Which of the crystals of three elements has the wanted effective hole mass

Which of these 8 crystals of three elements reaches an effective hole mass of 1.10 mₑ? A miss of up to 0.05 mₑ is allowed. We compute the effective hole mass of one candidate after another, using LDA in SIESTA 5.4.2. Structural relaxation was done first, with r2SCAN, not with the method used for the values here. Below is the minimum direct gap for each candidate. These values come from earlier calculations.

| candidate | minimum direct gap (eV) |
|---|---|
| Ag3PS4 (Pmn2_1) | 1.1 |
| ScGaO3 (P6_3/mmc) | 3.0 |
| Zn5SnTe6 (P3m1) | 0.9 |
| CaZrO3 (P4mm) | 3.7 |
| ScAlO3 (P6_3/mmc) | 4.4 |
| Zn5HgTe6 (P3m1) | 0.4 |
| ScInO3 (P6_3/mmc) | 2.3 |
| AlGa3O6 (R3) | 3.5 |

Earlier work on crystals of three elements helps here. In those crystals, the effective hole mass mostly rises as the minimum direct gap rises. So we pick candidates accordingly. We begin with Zn5SnTe6. It gives 0.32 mₑ. This is below the target. Next comes ScGaO3, whose minimum direct gap is larger: 3.0 eV. It gives 1.07 mₑ. The search ends here. This crystal is the one.